Selection from crystals that contain gallium by band gap

Calculations with PBE in Quantum ESPRESSO 7.5 are made one candidate at a time to find which of 11 crystals that contain gallium has a band gap of 0.7 eV, within 0.1 eV. The mean atomic mass of each candidate is already known and is listed below.

| candidate | structure | mean atomic mass (u) |
|---|---|---|
| GaNi | CsCl type | 64 |
| GaBP2 | P3m1 | 36 |
| GaIn4Sb3As2 | R3m | 104 |
| AlGaInP3 | Cc | 51 |
| Ga5In3SbAsP6 | Cm | 67 |
| Ga2In2Sb3As | R3m | 101 |
| GaInS3 | R32 | 56 |
| Al8GaInSb10 | Cm | 81 |
| AlGa4In3O12 | R3 | 42 |
| Ga2In2Sb3P | Pmm2 | 96 |
| Al5GaAs4P2 | Cm | 47 |

As a guide, earlier data on crystals that contain gallium show that the band gap is mostly smaller for those whose mean atomic mass is higher. For GaIn4Sb3As2, the first candidate, the band gap comes out as 0.0 eV. The value lies below the target, so Al8GaInSb10, whose mean atomic mass is lower at 81 u, is calculated next. It gives 0.7 eV. This lies inside the tolerance, which identifies this crystal as the one sought.